Which of 8 films with (110) faces has an electron affinity of 2.572 eV, to within 0.080 eV? We calculate the electron affinity for one candidate at a time, using r2SCAN in VASP 6.6.1. The crystal structures used here had been relaxed beforehand with another method, PBEsol. The band gap of every candidate is already known from earlier calculations, and the values are collected in the following table.

```
candidate    crystal structure                    film  band gap (eV)
Al3P2N(110)                  –  12 Å, N at the surface           1.01
SnO2(110)               rutile                  13.5 Å           1.22
MgO(110)             rock salt                  14.9 Å           2.69
AlN(110)           zinc blende                  13.9 Å           3.23
SiGe(110)          zinc blende         3.9 Å, H-capped           2.43
AlAs(110)          zinc blende                  10.0 Å           1.07
ZnS(110)           zinc blende                   9.5 Å           3.00
MoSnO4(110)             I4_1md                   4.7 Å           3.03
```

Earlier results for films with (110) faces show that band gap and electron affinity mostly move in opposite directions, so that a larger band gap tends to go with a smaller value of electron affinity. We use this to guide the choice among the candidates.

The first candidate is MoSnO4(110), and its electron affinity comes out as 3.849 eV. This is too high, so we turn to a crystal with a larger band gap: AlN(110), whose band gap is 3.23 eV. It gives 2.626 eV. So the answer is AlN(110), with 2.626 eV, found after two runs.